Adjustment of biaxial strain in the (001) plane to meet a band gap specification for Cs4Br3Cl (Cmmm)

Target: a band gap of 4.44 eV for Cs4Br3Cl (Cmmm), within 0.01 eV. The setting varied is biaxial strain in the (001) plane, and the band gap is calculated with PBE using Quantum ESPRESSO. Only the following settings can be checked: -1.5, -1, -0.5 and 0 %.

The first run, at -0.5 %, gives 4.40 eV. Too low. With only one point the direction is unclear, so 0 % was tried next, giving 4.35 eV.

On a linear estimate the target lies at about -0.90 %. Running at the nearest available setting, -1 %, yields 4.42 eV. Drawing a straight line through the last two results puts the target near -1.29 %. At -1.5 %, the nearest setting available, the result is 4.44 eV. The result meets the target (4.44 eV) within tolerance. Search complete.

Below is the complete list of runs, kept in the order they were performed.

| strain (%) | band gap (eV) |
|---|---|
| -0.5 | 4.40 |
| 0 | 4.35 |
| -1 | 4.42 |
| -1.5 | 4.44 |